## Selecting from crystals that contain strontium by effective electron mass

The search covers 8 crystals that contain strontium. For each candidate, GPAW 26.7.0 calculates the effective electron mass with SCAN. The target is 0.052 mₑ, with a tolerance of 0.010 mₑ. The structures used here come from a prior relaxation with PBE. Each candidate has a minimum direct gap from earlier calculations. These values are collected in the following table.

| candidate | structure | minimum direct gap (eV) |
|---|---|---|
| SrMg2Sb2 | P-3m1 | 1.962 |
| SrZrO3 | cubic perovskite | 4.226 |
| SrMg2As2 | P-3m1 | 2.087 |
| SrHfO3 | cubic perovskite | 4.558 |
| SrMg2P2 | P-3m1 | 2.678 |
| SrAgAsS3 | Cc | 2.324 |
| Sr2ZrTiO6 | Fm-3m | 2.890 |
| SrMg2Bi2 | P-3m1 | 0.669 |

Earlier results cover crystals that contain strontium. They show that a larger minimum direct gap mostly comes with a larger effective electron mass. The workflow uses this to pick candidates.

The search begins with SrHfO3, which gives an effective electron mass of 0.492 mₑ.

The value is too high. SrMg2Sb2 is calculated next, because its minimum direct gap of 1.962 eV is smaller. The result is 0.312 mₑ.

Since the value is too high, the next crystal needs a smaller minimum direct gap. SrMg2Bi2 has a minimum direct gap of 0.669 eV. Its calculated value is 0.046 mₑ.

The target of 0.052 mₑ is met by this crystal. The search stops after three runs.